The question to be answered is at which share of In replaced by Al the formation energy of GaIn3O6 (R3) reaches -2.93 eV/atom, within 0.06 eV/atom. It is answered by calculations with MACE-MPA-0+D3(BJ) in MACE 0.3.16. It is assumed that runs are possible at 0, 33.3, 66.7 and 100 % and at no other settings.

A first run is made at 66.7 %, and a value of -2.56 eV/atom is obtained.

This is too high, and from a single run the direction of the next step cannot be known. A second run is therefore made at 33.3 %, giving -2.20 eV/atom.

The result moved away from the target. A run is therefore made on the other side, at 100 %, and -2.96 eV/atom is obtained.

This value is accepted, as it lies within the tolerance of the target.

If the results are interpolated, exactly -2.93 eV/atom is expected at about 97.5 %.

The table below lists the runs described above, in the order in which they were performed.

| share replaced (%) | formation energy (eV/atom) |
|---|---|
| 66.7 | -2.56 |
| 33.3 | -2.20 |
| 100 | -2.96 |